Which of 10 crystals that contain vanadium had a longitudinal speed of sound of 5.6 km/s, within 0.1 km/s? To find out, we calculated the longitudinal speed of sound of one candidate at a time, using SevenNet-0 in SevenNet.

The following table shows the volume per atom for each candidate, taken from earlier calculations.

<table>
<tr><th>candidate</th><th>volume per atom (Å³)</th></tr>
<tr><td>Nb2VNi (Ama2)</td><td>15.4</td></tr>
<tr><td>Nb5VNi2 (P-4m2)</td><td>16.0</td></tr>
<tr><td>VAl2Mo5 (P-4m2)</td><td>15.2</td></tr>
<tr><td>VMoSi4 (C2/m)</td><td>13.3</td></tr>
<tr><td>HfVB2 (P4/mmm)</td><td>12.3</td></tr>
<tr><td>VCr5Si2 (P-4m2)</td><td>11.7</td></tr>
<tr><td>V3MoO8 (Cm)</td><td>12.7</td></tr>
<tr><td>VNiRu2Si2 (Pmc2_1)</td><td>12.8</td></tr>
<tr><td>VMnBi2 (P-3m1)</td><td>23.0</td></tr>
<tr><td>Li2NbVO6 (Amm2)</td><td>13.8</td></tr>
</table>

Among crystals that contain vanadium, a larger volume per atom had mostly gone together with a lower longitudinal speed of sound in earlier results. This pattern helped us decide which candidate to try.

As the first candidate we took VMnBi2. The result was 3.0 km/s. Too low. We moved to a crystal with a smaller volume per atom and chose Nb2VNi, at 15.4 Å³. Its result was 5.6 km/s. This crystal met the target of 5.6 km/s within the tolerance, so we stopped.